Target: a mean nearest-neighbour distance of 2.844 Å (tolerance 0.003 Å) for FeI2 (single layer), adjusted through the biaxial strain in its plane. Method: PBE, Quantum ESPRESSO. Calculations are available only at -2.4, -1.2, 0, +1.2 and +2.4 %.

The initial calculation at 0 % yields 2.830 Å. The value obtained so far is too low, and stretching a crystal usually moves its atoms apart. The search therefore moved to +2.4 %, where the result is 2.857 Å. From a straight line through the previous two runs, the target is expected at about +1.2 %. The next run was therefore made at +1.2 % and gives 2.843 Å. This value lies within the tolerance of the target, and the search stops here.